This search asks at which share of Ag replaced by In TiAg (P4/nmm) reaches a lattice parameter a of 2.8803 Å, within 0.0010 Å. VASP with PBEsol supplies the values. The available runs use 0, 6.25, 12.5 and 25 %, and nothing lies in between.

The search begins at 12.5 %, which gives 2.8841 Å. The result lies above the target, and one run leaves the direction open. We therefore calculate at 25 % and find 2.9062 Å. The direction is wrong, so we switch sides and calculate at 0 %. The result is 2.8737 Å. A straight line through the last two runs reaches the target at about 5.1 %. The nearest available setting is 6.25 %, and it gives 2.8767 Å. The search ends without a setting that fits. The results for the neighbours 6.25 % and 12.5 % enclose the target of 2.8803 Å, but each misses it by more than the tolerance. The best available choice is 6.25 %, which gives 2.8767 Å, while a straight line between the two points reaches 2.8803 Å at about 9.3 %.